### Search among crystals that contain indium for a chosen shear modulus

Among 8 crystals that contain indium, which has a shear modulus of 30.51 GPa, within 0.40 GPa? To find out, we calculated the shear modulus of one candidate at a time with PET-MAD-S 1.6 in UPET 0.3.1.

The following table lists the formation energy of each candidate, taken from earlier calculations.

| candidate | structure | formation energy (eV/atom) |
|---|---|---|
| Al2In2SeS5 | C2 | -0.92 |
| Ga2InSbAs2 | Imm2 | -0.32 |
| La3InC | Pm-3m | -0.50 |
| Zr3HfIn6Au6 | I-42m | -0.36 |
| ScAl4InN6 | C2/m | -1.23 |
| Al2GaIn5Sb2As6 | Pm | -0.35 |
| Al2InSbN4 | Pm | -0.56 |
| Al2InBi3 | P3m1 | -0.02 |

Among crystals that contain indium, a higher formation energy mostly goes with a lower shear modulus, according to earlier results. This guides which candidate to try next. We started with La3InC, which gives 37.83 GPa. The value lies above the target. A crystal with a higher formation energy is therefore next: Zr3HfIn6Au6, whose formation energy is -0.36 eV/atom. It gives 30.76 GPa. This crystal therefore meets the requirement, and no further candidates need to be calculated.